**Finding the pressure at which SrTiO3 (P4mm) reaches a target density**

The question is at which pressure the density of SrTiO3 (P4mm) reaches 5.23 g/cm³, within 0.02 g/cm³. This can be answered with calculations using LAK in VASP. The set of settings is fixed at 0, 5, 10, 15 and 20 GPa, and runs outside that set are not possible.

Starting at 0 GPa, the calculation gives 4.97 g/cm³. So far the result is too low, and because pressure raises the density, the search moves to 5 GPa. That run gives 5.10 g/cm³. From a straight line through the two most recent results, the target should be at about 10.0 GPa. The run at 10 GPa, as close as possible to that, gives 5.22 g/cm³. That counts as a match for the target, and the search is finished after three runs.

Below is a summary of the runs discussed so far, listed in the order they were done.

```
pressure (GPa)	density (g/cm³)
0	4.97
5	5.10
10	5.22
```